# Finding the biaxial strain in the (0001) plane that gives TaWMoN3 (R3) a set mean nearest-neighbour distance

We want the biaxial strain in the (0001) plane at which the mean nearest-neighbour distance of TaWMoN3 (R3) reaches 2.2112 Å, within 0.0020 Å. PET-MAD-S 1.6 calculations in UPET 0.3.1 answer this. The runs exist for 0, +1.5, +3 and +4.5 %, and for no other settings.

We start at +1.5 %. The result is 2.1997 Å.

Here stretching a crystal usually moves its atoms apart. Our result is too low, so +3 % is the sensible next step. It yields 2.2122 Å. This is close enough. We end the search here.